Problem: find the pressure for which the lattice parameter c of AlIn2Sb2As (Imm2) is 6.195 Å, within 0.009 Å. Method: calculations with PBE, carried out in VASP. We are restricted to runs at 0, 1.5, 3 and 4.5 GPa.

A first run is made at 0 GPa, and it gives 6.326 Å. The value so far is too high. Since pressure usually shortens the lattice parameters, the next setting to try is 3 GPa, which gives 6.191 Å. No more runs are needed, since this result is within the tolerance of the target. Interpolated between the runs, the value would equal 6.195 Å at about 2.91 GPa.